Tuning the change in volume per atom of CdCu2SnO4 (P-3m1) by pressure

The task in this entry is to find the pressure at which the change in volume per atom of CdCu2SnO4 (P-3m1) comes to -4.74 %, with a tolerance of 0.50 %. I use MACE-MPA-0 in MACE. Only the settings 5, 10, 15 and 20 GPa are open to calculation.

I start at 20 GPa and obtain -14.00 %. The first run used a setting at one end of the available range, and its result was too low. Only the settings on one side of it are left, so I run 10 GPa next. It gives -8.21 %. A linear estimate from the last two runs puts the target near 4.0 GPa. I run at 5 GPa, the closest available setting, and get -4.58 %. This meets the target of -4.74 % within the tolerance, so no further run is needed.